### Finding the strain along [110] under uniaxial stress that gives BaSrTi2O6 (P4/mmm) a desired mean nearest-neighbour distance

For BaSrTi2O6 (P4/mmm), the strain along [110] under uniaxial stress is sought at which its mean nearest-neighbour distance comes to 2.1572 Å, within 0.0003 Å, by means of PBE calculations performed with GPAW. Calculations are available only at -1, 0, +1 and +2 %, so the answer can be given only in terms of these settings.

The first run, at −1 %, gives 2.1479 Å. The value obtained so far is too low, and since stretching a crystal usually moves its atoms apart, the next run was placed at +1 %, which gave 2.1565 Å. Since the step moved towards the target but did not reach it, the next run goes further in the same direction, to +2 %, and returns 2.1573 Å. With this value inside the tolerance, the search is complete, having taken three runs in total.